# A target minimum direct gap among films that contain silicon

Here the question is which of 15 films that contain silicon has a minimum direct gap of 0.5 eV, within 0.1 eV. To answer it, I calculate the minimum direct gap with PBE in VASP 6.6.1, one crystal at a time.

I start from the mean nearest-neighbour distance of each candidate, known from earlier calculations:

| candidate | crystal structure | film | mean nearest-neighbour distance (Å) |
|---|---|---|---|
| ZnSiP2(11-20) | P3m1 | 9.5 Å | 2.2404 |
| Zr2SiSnO8(100) | I-4m2 | 6.8 Å | 1.8578 |
| TiSiO4(100) | Cmmm | 6.3 Å | 1.7638 |
| Si2N2O(110) | Cmc2_1 | 18.9 Å | 1.6691 |
| HfSiO4(110) | I4_1/amd | 9.4 Å | 1.7265 |
| Si3GeO8(001) | Immm | 9.2 Å | 1.7659 |
| SiPbC2(11-20) | P6_3mc | 3.4 Å | 1.8762 |
| ZrSiO4(100) | I-4m2 | 7.5 Å | 1.8102 |
| ZrSiN2O(010) | Cc | 11.5 Å | 1.7278 |
| SrCaSi(001) | Pnma | 9.1 Å | 3.0380 |
| Al4SiO8(001) | C2/m | 7.4 Å | 1.7885 |
| Si3C(11-20) | R3m | 3.4 Å | 1.9149 |
| SnSiO4(100) | P-42_1m | 4.5 Å | 1.7020 |
| Si3Br(111) | – | 10 Å, H-capped, Br at the surface | 2.3046 |
| Si5Te2O8(001) | – | 9 Å, Te at the surface | 1.7179 |

For films that contain silicon, earlier results suggest that the minimum direct gap is mostly smaller where the mean nearest-neighbour distance is larger. I let this guide the search.

The first candidate is Al4SiO8(001). Its minimum direct gap comes out as 2.3 eV. That is too high, so I turn to a crystal with a larger mean nearest-neighbour distance: ZnSiP2(11-20), whose mean nearest-neighbour distance is 2.2404 Å. It gives 0.5 eV. This is the crystal I was looking for, so the search ends here.